For Bi2TeO6 (Cmce), the question is which pressure gives a lattice parameter c of 5.3792 Å, within 0.0030 Å. Calculations with PBEsol, run in VASP 6.6.1, are used to answer it. Keep in mind that runs exist only for 0, 3, 6 and 9 GPa, so the answer must be one of these settings.

The first run, at 6 GPa, gives 5.3724 Å. Because pressure usually shortens the lattice parameters, a result that is too low tells us which side to search on. The next run uses 3 GPa and gives 5.3883 Å. No available setting meets the target. Of the neighbouring settings 3 GPa and 6 GPa, whose results bracket 5.3792 Å, neither is close enough, and 6 GPa comes nearest with 5.3724 Å. Linear interpolation between them puts the target at about 4.7 GPa.